Which of these 12 crystals that contain nitrogen has a minimum direct gap of 0.78 eV, within 0.09 eV? To find out, I calculate the minimum direct gap for one candidate at a time with LAK in VASP. I should mention that the geometries were relaxed with PBEsol before these calculations were done.

The mean atomic mass of each candidate is already known and is listed below.

| candidate | mean atomic mass (u) |
|---|---|
| AlGa3P2N2 (Cmm2) | 40.8 |
| Y2AlGa2N5 (R-3m) | 41.4 |
| YSc2AlN4 (I-4m2) | 32.7 |
| Y2ScAlN4 (C2/m) | 38.2 |
| YSc4N5 (R-3m) | 33.9 |
| YAl2GaN4 (P-42m) | 33.6 |
| Sr6SeCN2 (P4/mmm) | 64.5 |
| YSc2AlN4 (Pm) | 32.7 |
| AgAu2N (P4/mmm) | 129.0 |
| AlGaIn2N4 (P3m1) | 47.8 |
| Sr2TiBr2N2 (I4/mmm) | 58.7 |
| GaIn7N8 (P3m1) | 61.6 |

Earlier results for crystals that contain nitrogen show that those with a higher mean atomic mass mostly have a smaller minimum direct gap, so I used that to guide the choice. First came Y2ScAlN4. Its minimum direct gap came out at 1.88 eV. That is too high, so the next candidate has a higher mean atomic mass: Sr6SeCN2, with 64.5 u. It gave 0.55 eV. Drawing a straight line through the last two results, the target should lie near a mean atomic mass of 60.0 u. The closest remaining candidate is Sr2TiBr2N2 (58.7 u), which gave 0.78 eV. That matches the target of 0.78 eV within the tolerance, so this is the crystal I was looking for. It took three runs to find it.